Here the task is to find, among 8 sheets that contain silicon, a crystal with an electron affinity of 4.220 eV, within 0.030 eV. The electron affinity is calculated in VASP with r2SCAN+D3(BJ), candidate by candidate. The band gap of every candidate is known from previous calculations and is collected in the following table.

```json
[
  {"candidate": "ScSiSe3", "form": "2 layers", "band gap (eV)": 1.6},
  {"candidate": "SiP2", "form": "2 layers", "band gap (eV)": 1.6},
  {"candidate": "CrSiTe3", "form": "2 layers", "band gap (eV)": 0.7},
  {"candidate": "SiH", "form": "3 layers", "band gap (eV)": 2.3},
  {"candidate": "SiS2", "form": "4 layers", "band gap (eV)": 2.0},
  {"candidate": "ScSiTe3", "form": "2 layers", "band gap (eV)": 0.9},
  {"candidate": "InSiTe3", "form": "2 layers", "band gap (eV)": 0.9},
  {"candidate": "SiP", "form": "single layer", "band gap (eV)": 2.2}
]
```

Earlier results for sheets that contain silicon show that those with a larger band gap mostly have a smaller electron affinity. This relation guides the choice among the candidates.

The first candidate is SiH, whose electron affinity comes out as 2.951 eV. This is too low, so a crystal with a smaller band gap comes next: InSiTe3, with a band gap of 0.9 eV. It gives 4.490 eV. The value exceeds the target, so the search moves to a larger band gap, taking SiP2 (1.6 eV). Its result is 4.199 eV. This crystal is therefore the one sought, and the search ends.